# Which pressure gives CoRh (R-3m) the volume per atom we want

For CoRh (R-3m), I look for the pressure at which the volume per atom comes to 11.992 Å³, within 0.030 Å³, using PBEsol in VASP. I can run the calculations at 0, 4, 8 and 12 GPa and at no other settings.

Starting at 0 GPa, I get a value of 12.218 Å³. At this point the result is too high, and pressure lowers the volume per atom. That points to 4 GPa, and the run there gives 12.011 Å³. It falls within the tolerance, which ends the search after two runs.